Runs with SevenNet-l3i5 in SevenNet 0.13.0 search for the biaxial strain in the (100) plane that brings the maximum zone-centre phonon frequency without LO shift of TiO2 (I4_1/amd) to 581.2 cm⁻¹, within 4.0 cm⁻¹. Runs are possible only at -3, -2, -1 and 0 %.

The first run, at 0 %, gives 559.4 cm⁻¹.

Already at an end of the range, the first run gave a value that is too low. That leaves settings on one side only. Next is -1 %, which gives 580.3 cm⁻¹. Here the search ends, since the result is within the tolerance.